The volume per atom of LiFeC2O6 (R32) is to be brought to 10.10 Å³, within 0.01 Å³, by a suitable choice of strain along [0001] under uniaxial stress. The calculations use PBE in VASP 6.6.1. Runs are possible at -1.5, -0.75, 0, +0.75 and +1.5 %, and not at any setting in between.

The search starts at +1.5 %, with a result of 10.19 Å³. It is known that stretching a crystal usually gives it more volume. As the value obtained so far is too high, the search moves to 0 %, and the result there is 10.06 Å³.

The last two results, joined by a straight line, reach the target at about +0.46 %. A run at +0.75 %, the nearest setting, gives 10.12 Å³. Neither of the adjacent settings 0 % and +0.75 % gives a result within the tolerance, although the target of 10.10 Å³ lies between them. The nearer one is +0.75 %, with 10.12 Å³. If the result varied linearly between them, the target would be reached at about +0.50 %.